**Candidates among crystals of space group P4/mmm for a specified Young's modulus**

The aim is to find, among 8 crystals of space group P4/mmm, a crystal with a Young's modulus of 308.23 GPa, to within 10.00 GPa. Each candidate is calculated in turn with PET-OMat-S in UPET. For each candidate, the mean nearest-neighbour distance is already known from earlier calculations:

```
candidate   mean nearest-neighbour distance (Å)
Al5FeCu4                                   2.54
Fe4CoNi5                                   2.49
TiAlN2                                     2.08
GaCu6Pt                                    2.60
Cd3SnTe2S2                                 2.88
Y6AlGaC2                                   2.63
K2InAuI6                                   3.14
Ti2CuW                                     2.71
```

I rely on a trend from earlier results for crystals of space group P4/mmm: those whose mean nearest-neighbour distance is larger mostly have a Young's modulus that is lower. My first run is for Al5FeCu4. The Young's modulus is 116.83 GPa. The result is below the target. Next is TiAlN2, whose mean nearest-neighbour distance is smaller at 2.08 Å. It gives 377.59 GPa. That is too high, so I turn to a crystal with a larger mean nearest-neighbour distance: Fe4CoNi5, at 2.49 Å. It gives 220.85 GPa. After three runs, I find no untried candidate with a mean nearest-neighbour distance between 2.08 Å and 2.49 Å, which is the range where the results so far and the search rule place the wanted crystal. The closest result was that of TiAlN2, at 377.59 GPa.